The question is at which biaxial strain in the (0001) plane the density of InGaZnO4 (R3m) reaches 5.98 g/cm³, within 0.01 g/cm³. Calculations with MACE-MPA-0 in MACE answer it. Runs could be performed at -2, -1, 0, +1 and +2 % and at no other settings.

Starting at 0 %, the result is 6.10 g/cm³. It is known that stretching a crystal usually lowers its density. As the current value is too high, the next run uses +2 % and gives 5.98 g/cm³. With this value inside the tolerance, no further runs are needed.